### Finding the pressure that gives Cu (fcc) a prescribed volume per atom

The question to be answered is at which pressure the volume per atom of Cu (fcc) reaches 10.80 Å³, within 0.04 Å³. It is answered by calculations with PBE+D3(BJ) in Quantum ESPRESSO. Only a limited set of settings is available for the calculations, namely 0, 4, 8 and 16 GPa.

The search is begun at 0 GPa, where 11.25 Å³ is found.

It is known that pressure lowers the volume per atom. With the current value too high, the setting is therefore moved to 4 GPa, and 11.01 Å³ is obtained.

A straight-line estimate from the last two runs gives approximately 7.5 GPa. The nearest possible setting, 8 GPa, is taken, and a value of 10.79 Å³ results.

The required value, 10.80 Å³, is reproduced within the tolerance, and the search is concluded.